To find the strain along [010] under uniaxial stress that gives SiGe3Sn2 (Cm) a volume per atom of 26.019 Å³ (within 0.010 Å³), I ran GPAW with PBEsol at several settings. Keep in mind that the settings are limited to 0, +0.5, +1 and +1.5 %.

The first run, at 0 %, gave 25.881 Å³.
So far the value is too low. Since stretching a crystal usually gives it more volume, the next setting should be +1 %. It gives 26.021 Å³.
This lies within the tolerance of the target. The search took two runs.